Matching a target band gap in ZnTe (zinc blende) through the biaxial strain in the (001) plane

Here the goal is a band gap of 1.90 eV for ZnTe (zinc blende), within 0.01 eV, and the setting to vary is biaxial strain in the (001) plane. All runs use G0W0@PBE in VASP. For the structures themselves, a prior relaxation with PBE was used. Runs were only possible at -1, -0.5, 0, +0.5 and +1 %, so the answer is limited to those points.

First try: 0 %, which gives 1.95 eV.
To see which way to go from a value that is too high, a second run at −0.5 % is needed. It gives 1.96 eV.
That step went the wrong way, so the next run is at +0.5 %, on the other side. It gives 1.90 eV.
With that, the target is met within tolerance and no further runs are needed.

Below is each run mentioned above, listed in the order it was made.

```
strain (%)  band gap (eV)
0                    1.95
−0.5                 1.96
0.5                  1.90
```